# Matching a target change in volume per atom among point defects in crystals that contain selenium

We search 12 point defects in crystals that contain selenium for one with a change in volume per atom of -1.889 % within 0.200 %, calculating the change in volume per atom with rev-vdW-DF2 in VASP for one candidate at a time.

We collect the distance to the site's neighbours of the candidates, taken from earlier calculations, in the following table.

```json
[
  {"candidate": "Mo2Te3Se", "crystal structure": "P-6m2", "defect": "As-doped, cell of 36 atoms", "mean distance to neighbours (Å)": 2.552},
  {"candidate": "WSeS", "crystal structure": "P-6m2", "defect": "P-doped, cell of 24 atoms", "mean distance to neighbours (Å)": 2.438},
  {"candidate": "Pt3TeSe5", "crystal structure": "P3m1", "defect": "5% Cl", "mean distance to neighbours (Å)": 2.600},
  {"candidate": "WMoTe3Se", "crystal structure": "P3m1", "defect": "16.7% As", "mean distance to neighbours (Å)": 2.530},
  {"candidate": "NbMoSe2S2", "crystal structure": "P-6m2", "defect": "W-doped, cell of 24 atoms", "mean distance to neighbours (Å)": 2.542},
  {"candidate": "TaMoTe2Se2", "crystal structure": "P-6m2", "defect": "12.5% P", "mean distance to neighbours (Å)": 2.458},
  {"candidate": "W3MoSe5S3", "crystal structure": "P3m1", "defect": "P-doped, cell of 36 atoms", "mean distance to neighbours (Å)": 2.434},
  {"candidate": "W4SeS7", "crystal structure": "P3m1", "defect": "As-doped, cell of 36 atoms", "mean distance to neighbours (Å)": 2.552},
  {"candidate": "MoSnSe4", "crystal structure": "P-6m2", "defect": "Bi-doped, cell of 24 atoms", "mean distance to neighbours (Å)": 2.847},
  {"candidate": "HfPtTeSe3", "crystal structure": "Pm", "defect": "16.7% I", "mean distance to neighbours (Å)": 2.850},
  {"candidate": "WMo3Se8", "crystal structure": "P-6m2", "defect": "In-doped, cell of 36 atoms", "mean distance to neighbours (Å)": 2.752},
  {"candidate": "MoTeSe", "crystal structure": "P-6m2", "defect": "12.5% P, −2.4% biaxial strain in the (0001) plane", "mean distance to neighbours (Å)": 2.425}
]
```

Among point defects in crystals that contain selenium, a larger distance to the site's neighbours mostly goes with a larger change in volume per atom in earlier results. We use this trend to choose the next candidate.

We start with As-doped Mo2Te3Se, whose change in volume per atom comes out at -0.729 %.

Since the result is too high, the next candidate has a smaller distance to the site's neighbours. For TaMoTe2Se2 with 12.5% P (2.458 Å), we obtain -1.351 %.

The value exceeds the target, and we choose MoTeSe with 12.5% P, whose distance to the site's neighbours is smaller at 2.425 Å. It gives -1.824 %.

With this result, the search finds the crystal that matches the target of -1.889 %.